Adjusting share of Si replaced by Zn to reach a target lattice parameter b for TiNbSi4 (F222)

We sought the share of Si replaced by Zn at which the lattice parameter b of TiNbSi4 (F222) reaches 8.288 Å, within 0.001 Å, using MACE-MPA-0 calculations in MACE. Runs are available at 0, 4.17, 6.25 and 25 % and at no other settings.

The initial setting of 25 % results in 8.220 Å.

Since the first run was made at an extreme setting and the value obtained was too low, the remaining settings all lie on one side. Of these, 6.25 % is the next, and it gives 8.286 Å.

The previous step fell short of the target while moving the right way. The next setting, 4.17 %, gives 8.292 Å.

The search ends without a setting inside the tolerance. The results for 4.17 % and 6.25 %, which are neighbours in the list of available settings, bracket the target of 8.288 Å. The nearer result is that for 6.25 %, namely 8.286 Å, and a straight line between the two would meet the target at about 5.6 %.